An electron affinity of 2.4 eV, within 0.1 eV, is sought among 13 films with (110) faces, calculating the candidates one by one with PBE in GPAW.

For each candidate the mean nearest-neighbour distance is known from earlier calculations and appears in the following table.

```
candidate	crystal structure	film	mean nearest-neighbour distance (Å)
CaSe(110)	rock salt	8.4 Å	2.8629
PbSe(110)	rock salt	4.4 Å	2.8508
YPbPSe(110)	P4/mmm	5.9 Å	2.8044
BSb(110)	zinc blende	7.5 Å	2.2351
ZnSe(110)	zinc blende	10.1 Å	2.4387
MgSiAs2(110)	I-42d	4.2 Å	2.3599
TiC(110)	zinc blende	10.0 Å	2.0023
BeS(110)	zinc blende	5.2 Å	2.0532
LiI(110)	rock salt	4.3 Å	2.6960
ZnF2(110)	rutile	10.2 Å	2.0142
ZnGeP2(110)	I-42d	7.8 Å	2.3246
AlAs(110)	zinc blende	18.2 Å	2.4706
Ba2YTaO6(110)	Fm-3m	9.0 Å	2.1644
```

The choice is guided by earlier results for films with (110) faces, in which the electron affinity is mostly smaller where the mean nearest-neighbour distance is larger.

1. The first candidate is MgSiAs2(110), with an electron affinity of 4.2 eV.
2. Too high. Moving to a larger mean nearest-neighbour distance, the next candidate is CaSe(110) (2.8629 Å), which gives 2.4 eV.

This crystal matches the target, and the search ends here.